# Search among crystals of space group Pm that contain oxygen for a set effective electron mass

Task: find which of 15 crystals of space group Pm that contain oxygen has an effective electron mass of 0.71 mₑ, within 0.03 mₑ. The effective electron mass is calculated for one candidate at a time, with PBE in SIESTA 5.4.2. The input structures had already been relaxed using PBEsol. The candidates and their band gap, as found in earlier calculations, are as follows.

```
candidate,band gap (eV)
BaHf2PbO6,3.73
BaTi2PbO6,1.93
K2H2SO,3.27
BaSn2PbO6,0.81
Ta3NbO10,1.97
HfSi2GeO8,1.84
Mg3Cd5O8,0.64
Na2AsPH8O10,4.37
MgZn2CdO4,0.94
Na2H2SO,3.04
BaZr2PbO6,3.34
AlIn3O6,0.66
SiGe2SnO8,1.55
ZnBe2CdO4,1.51
Hf2SiGeO8,2.48
```

For crystals of space group Pm that contain oxygen, earlier results show a trend: those with a larger band gap mostly have a larger effective electron mass. The search uses this. The first run is on Mg3Cd5O8. It gives 0.17 mₑ. The result is below target. We move to a larger band gap and pick BaZr2PbO6 (3.34 eV). Result: 0.71 mₑ. This crystal fits the target 0.71 mₑ. The search ends here, after two runs.